Runs with PBE in GPAW 26.7.0 determine at which thickness of a film with (111) faces the work function of LuGa3 (Cu3Au type) equals 4.054 eV, within 0.002 eV. For this question, the workflow performs runs at 4.9, 7.3, 9.8 and 12.2 Å and at no intermediate setting.

The first run, at 12.2 Å, gives 4.067 eV. Because the first run already sits at an extreme setting and its value is too high, the search can only move in one direction. The next run takes 7.3 Å and yields 4.053 eV. The target of 4.054 eV is met within the tolerance, so no further run is needed.